The question is at which number of layers the band gap of ZrSeS (P-3m1) reaches 0.624 eV, to within 0.040 eV. Calculations with VASP at the PBE level are used to answer it. Before these calculations, the structures were relaxed using PBE+D3(BJ). Calculations are, however, available only at 1, 2, 3 and 4 layers, so the answer must be drawn from these settings alone.

At 3 layers, the calculation yields 0.282 eV. As the value is below the target and the direction is not yet known, a second point is taken at 4 layers, giving 0.147 eV.

The direction was wrong. A run at 2 layers, on the opposite side, gives 0.648 eV. This agrees with the target of 0.624 eV to within the tolerance, and the search ends after three runs.

The calculations just described are summarised, run by run and in the order performed, in the following table.

| layers | band gap (eV) |
|---|---|
| 3 | 0.282 |
| 4 | 0.147 |
| 2 | 0.648 |